The search is for a crystal among 11 crystals that contain selenium whose mean nearest-neighbour distance is 2.5390 Å, within 0.0100 Å. Candidates are calculated one at a time with PBE in VASP.

For all candidates, the mean atomic mass is known beforehand. It is listed below.

```
candidate              mean atomic mass (u)
Zn5Te3Se2 (Cm)                         86.8
Sn2Pb2TeSe2S (P4/mmm)                 121.2
MgCd2Se2S (Imm2)                       73.2
ZnPtSe2 (C2/m)                        104.6
Mg3ZnSeS3 (Cm)                         39.2
MgZnSe2 (P-4m2)                        61.9
Ag3BSe3 (R-3c)                         81.6
Mn4Te2SeS (R3m)                        73.2
Zn3HgTe2Se2 (P3m1)                    101.2
Cd4TeSe2S (Cm)                         95.9
Hg2TeSe (P3m1)                        151.9
```

Previous results for crystals that contain selenium show mean atomic mass and mean nearest-neighbour distance rising mostly together, those with a higher mean atomic mass having a larger mean nearest-neighbour distance. This guides the selection.

The search starts with Ag3BSe3, which gives 2.2793 Å. The result is too low. The next candidate therefore has a higher mean atomic mass: Sn2Pb2TeSe2S, at 121.2 u, which gives 3.0048 Å. The last two results, joined by a straight line, point to a mean atomic mass of about 95.8 u. The next candidate is Cd4TeSe2S, whose mean atomic mass of 95.9 u comes closest, and it gives 2.6537 Å. By a linear estimate, a mean atomic mass of about 87.6 u should meet the target. Among the remaining crystals, Zn5Te3Se2 lies nearest with 86.8 u. Its result is 2.5447 Å. With 2.5447 Å, Zn5Te3Se2 meets the target of 2.5390 Å. The search took four runs.